The task is to find, among 10 crystals that contain zirconium, one with an elastic constant C33 of 119.45 GPa, give or take 10.00 GPa. Candidates are calculated one by one with PET-OMat-S in UPET.

The mean nearest-neighbour distance of every candidate is known from earlier calculations and is listed here.

```
candidate          mean nearest-neighbour distance (Å)
Zr2CN (P4/mmm)                                  2.3251
Zr3CrMo4N8 (P3m1)                               2.1949
Zr4BS2N (P-3m1)                                 2.4307
ZrNbN2 (P-3m1)                                  2.2843
Zr2VCN2 (P-3m1)                                 2.2279
Zr2HfCN2 (I4/mmm)                               2.2919
SrZrNi10 (P6/mmm)                               2.4727
Zr2VN3 (P-3m1)                                  2.2080
ZrBrCl (P4/nmm)                                 2.8480
ZrCr2MoN4 (P3m1)                                2.1229
```

For crystals that contain zirconium, past results indicate that the mean nearest-neighbour distance and the elastic constant C33 tend to move in opposite directions. A larger mean nearest-neighbour distance therefore points to a lower elastic constant C33, which informs the next choice. Beginning with Zr2HfCN2, we obtain an elastic constant C33 of 480.79 GPa. The last result is too high. Going to a larger mean nearest-neighbour distance means ZrBrCl, with 2.8480 Å, and its result is 120.69 GPa. That settles it: this is the crystal that meets the target of 119.45 GPa.